### Thickness of a film with (001) faces required for a target minimum direct gap in MgC2 (I4/mmm)

At which thickness of a film with (001) faces does MgC2 (I4/mmm) have a minimum direct gap of 2.522 eV, within 0.020 eV? This is determined with PBEsol calculations in Quantum ESPRESSO. Runs are possible only at 8.4, 11.2, 14.1 and 16.9 Å.

The search begins at 11.2 Å, with a result of 2.344 eV. The first value was too low. A run at 8.4 Å, made to find the direction, gives 2.510 eV. With this result inside the tolerance, the search ends. It took two runs.